### Reaching a target volume per atom for ScNbO4 (P-4m2) by varying the pressure

We look for the pressure that brings the volume per atom of ScNbO4 (P-4m2) to 9.828 Å³, with a tolerance of 0.050 Å³. The calculations use PBE as implemented in VASP. The choice is restricted to the settings 0, 5, 10, 15 and 20 GPa, since runs are possible at these values only.

We start at 10 GPa, which gives 10.276 Å³. So far the value is too high. Since pressure lowers the volume per atom, the next run moves to the side that this points to, with 20 GPa, and gives 9.848 Å³. This is close enough to the target of 9.828 Å³, within the tolerance, and the search ends after two runs.